Finding the right basal-plane product of resistivity and mean free path among crystals of two elements

To find which of 12 crystals of two elements has a basal-plane product of resistivity and mean free path of 11.565 ×10⁻¹⁶ Ω m² within 0.700 ×10⁻¹⁶ Ω m², we run PBEsol calculations in the unnamed plane-wave code, one candidate at a time. Each candidate's volume per atom has been calculated before, and the values are gathered here.

| candidate | structure | volume per atom (Å³) |
|---|---|---|
| CsAu2 | P6/mmm | 31.91 |
| PtRh | P4/nmm | 14.27 |
| SrAl4 | I4/mmm | 21.76 |
| Ca2N | R-3m | 23.18 |
| NbV3 | P4/mmm | 14.15 |
| Ti2Pd | I4/mmm | 15.55 |
| VW2 | I4/mmm | 14.69 |
| AgRh3 | P4/mmm | 14.28 |
| TiAl | NiAs type | 16.30 |
| CuIr3 | P-6m2 | 13.58 |
| Li3Al2 | R-3m | 15.88 |
| WB2 | R-3m | 9.05 |

Among crystals of two elements, earlier results indicate that the volume per atom and the basal-plane product of resistivity and mean free path tend to rise together. This is used to guide the choice.

Starting with Ca2N, the calculation gives 21.911 ×10⁻¹⁶ Ω m². That is too high, so we turn to a crystal with a smaller volume per atom: CuIr3, whose volume per atom is 13.58 Å³. It gives 5.277 ×10⁻¹⁶ Ω m². From a linear estimate based on the last two results, the target lies at a volume per atom of about 17.21 Å³. Among those left, TiAl is nearest (16.30 Å³) and gives 6.968 ×10⁻¹⁶ Ω m². A linear estimate through the two most recent results gives a volume per atom of about 23.69 Å³. Of the candidates still available, SrAl4 lies nearest at 21.76 Å³, and its result is 15.989 ×10⁻¹⁶ Ω m². Taken together, the results and the rule behind the search suggest that the wanted crystal has a volume per atom somewhere between 16.30 Å³ and 21.76 Å³. Among the candidates not yet tried, there is none in that range, and so the search closes without a match. Of everything computed, SrAl4's 15.989 ×10⁻¹⁶ Ω m² came nearest.